### Exercise: the uniaxial strain along z that gives GaCuSe2 (chalcopyrite) a chosen volume per atom

Find the uniaxial strain along z at which GaCuSe2 (chalcopyrite) has a volume per atom of 22.12 Å³, within 0.03 Å³. The runs use PBE in the unnamed plane-wave code. We may compute the crystal at -3, -2.25, -1.5, -0.75 and 0 % and at no other setting.

A first run at 0 % yields 22.64 Å³. The value is too high. We know that stretching a crystal usually gives it more volume, so -1.5 % is the setting to try, and it yields 22.30 Å³. By a straight line through the last two runs, the target lies at about -2.29 %. Running -2.25 %, the closest available, yields 22.13 Å³. The result meets the target 22.12 Å³ within the tolerance, so no further run is needed.